This section describes how I searched 11 crystals of space group P3m1 for a mean nearest-neighbour distance of 2.91 Å (within 0.02 Å), computing the mean nearest-neighbour distance for each candidate in turn with SevenNet-0+D3(BJ) in SevenNet 0.13.0.

The following table lists the mean atomic mass of each candidate, which was known before the search.

```
candidate  mean atomic mass (u)
Ga3InTe4                 104.30
Ga3InSe4                  79.98
Bi5SbSe6                 136.71
GaInN2                    53.14
Ga4TeSe2S                 74.56
In4Te2SeS                103.19
Sn2SeS3                   68.76
Al2SbAs                   62.66
YAlInN3                   45.45
WSeS                      98.29
Ga3InS4                   56.53
```

For crystals of space group P3m1, earlier calculations show that the mean nearest-neighbour distance mostly rises with the mean atomic mass: a higher mean atomic mass usually comes with a larger mean nearest-neighbour distance. This guided my choice.

The mean nearest-neighbour distance of Ga3InTe4, the first candidate, is 2.62 Å.

To raise the result, I turned to Bi5SbSe6, which has a higher mean atomic mass of 136.71 u. Its result is 2.91 Å.

This crystal is therefore the one I was looking for.